Calculations with optB88-vdW in SIESTA 5.4.2 are made for one candidate after another, to find which of 12 crystals that contain selenium has a band gap of 2.71 eV within 0.10 eV.

For all candidates the mean atomic mass is known in advance, as listed here.

```
candidate  structure  mean atomic mass (u)
Hg2TeSe          R3m                151.94
Pb2SeSO6          Pm                 62.14
Mg3Se2S        I-4m2                 43.82
Mg2GeSe4         I-4                 62.45
W3Se4O5         Amm2                 78.95
Ga2SeSO        P-6m2                 53.30
MgSe        wurtzite                 51.64
CdSiTe2Se        R3m                 94.93
Zn2SeS          Ima2                 60.45
Al4Te2SeS       P3m1                 59.27
CrSe2          P-3m1                 69.98
GaInSe2        P-6m2                 85.62
```

Previous calculations on crystals that contain selenium show a tendency for the band gap to be smaller when the mean atomic mass is higher, and this informs the selection.

1. The search begins with Al4Te2SeS. Its band gap is calculated as 1.01 eV.
2. The result falls short of the target, so the search turns to a lower mean atomic mass. With Mg3Se2S, whose mean atomic mass is 43.82 u, the value is 2.83 eV.
3. From a straight line through the last two points, a mean atomic mass of about 44.84 u is expected to meet the target. MgSe comes closest at 51.64 u and gives 2.75 eV.

This lies within the tolerance of the target, and the crystal is the one looked for. The search ends after three runs.